# The Fermi velocity of WGe2 (I4/mmm) as a function of strain along [001] under uniaxial stress

Calculations with PBE+SOC in GPAW serve to find the strain along [001] under uniaxial stress that brings the Fermi velocity of WGe2 (I4/mmm) to 4.64 ×10⁵ m/s, to within 0.01 ×10⁵ m/s. The crystal structures had been relaxed beforehand with PBEsol. Calculations are available only at -1.5, -0.75, 0, +0.75 and +1.5 %, so the answer must be chosen from these settings.

The first run, at 0 %, gives 4.47 ×10⁵ m/s. The value is below the target. As a single point gives no direction, the next run is at -0.75 %, which yields 4.41 ×10⁵ m/s. The last two points, joined by a straight line, meet the target at roughly +2.13 %. The closest available setting is +1.5 %, with a result of 4.64 ×10⁵ m/s. With this result inside the tolerance, the search stops.

A complete list of the runs, in the order they were made, appears in the table below.

```
strain (%)  mean Fermi velocity (×10⁵ m/s)
0                                     4.47
-0.75                                 4.41
1.5                                   4.64
```